How the strain along [110] under uniaxial stress was adjusted to set the uniaxial stress of CuS (P4_2/mmc)

Our goal was a uniaxial stress of 0.059 GPa, within 0.006 GPa, for CuS (P4_2/mmc). The question was which strain along [110] under uniaxial stress gave this, and we found out by calculation with r2SCAN in the unnamed plane-wave code. We restricted ourselves to -3, -1.5, +1.5 and +3 %, because no calculations could be carried out at any other setting.

As a starting point we chose +1.5 %. The result was 0.023 GPa. We were too low at this stage. Since more stretching needs more tensile stress, we moved to +3 %, on the side that should correct this. That run gave 0.062 GPa. That was close enough, and the search ended here. Interpolating between the runs, we estimated that exactly 0.059 GPa would be reached at about +2.88 %.